# Which pressure gives the wanted lattice parameter c for ZrSi2GeO8 (C2/m)

The lattice parameter c of ZrSi2GeO8 (C2/m) should come to 4.398 Å, within 0.002 Å. The question is which pressure achieves this. Runs with PBEsol in GPAW are used to find out. The search is limited to 0, 2, 4, 6 and 8 GPa. Runs cannot be made at any other setting.

The search starts at 0 GPa. The result is 4.439 Å. The value so far is too high. It is known that pressure usually shortens the lattice parameters. The next setting is therefore 4 GPa. It gives 4.414 Å. A linear estimate from the last two runs points to about 6.6 GPa. The closest setting that can be used is 6 GPa. The result there is 4.402 Å. The last step closed part of the gap. Going further, to 8 GPa, gives 4.391 Å. No setting meets the target. Its value, 4.398 Å, falls between the results for 6 GPa and 8 GPa. These two settings are neighbours. Both miss by more than the tolerance. 6 GPa comes closest, with 4.402 Å. Linear interpolation puts the target at about 6.7 GPa.

The table lists all runs described above. They appear in the order they were made.

| pressure (GPa) | c (Å) |
|---|---|
| 0 | 4.439 |
| 4 | 4.414 |
| 6 | 4.402 |
| 8 | 4.391 |